Among 13 crystals of space group Pnma that contain oxygen, a crystal with a density within 0.20 g/cm³ of 6.90 g/cm³ is sought. Each candidate is calculated in turn with SevenNet-0, using SevenNet 0.13.0.

Each candidate's mean atomic mass is known beforehand and is given here.

```
candidate  mean atomic mass (u)
MgGeO3                    28.99
NaLiO                     15.31
NaCaAsO4                  28.86
ScHO2                     19.49
GdScO3                    50.04
LaBO3                     39.54
TiSO5                     22.85
SrHfO3                    62.82
ZnIn2O4                   51.29
HfPbO3                    86.74
LaGaO3                    51.33
CrHO2                     21.25
LaInO3                    60.35
```

For crystals of space group Pnma that contain oxygen, earlier results indicate that the density is mostly higher where the mean atomic mass is higher. The choice of candidates follows this.

We start with NaCaAsO4, which gives 3.22 g/cm³. Being below the target, this calls for a higher mean atomic mass. SrHfO3, at 62.82 u, gives 7.51 g/cm³. Joining the last two results by a straight line gives about 57.99 u as the mean atomic mass for the target. LaInO3, with 60.35 u, is nearest among those left and gives 6.92 g/cm³. This crystal satisfies the tolerance and is the one looked for, and the search concludes after three runs.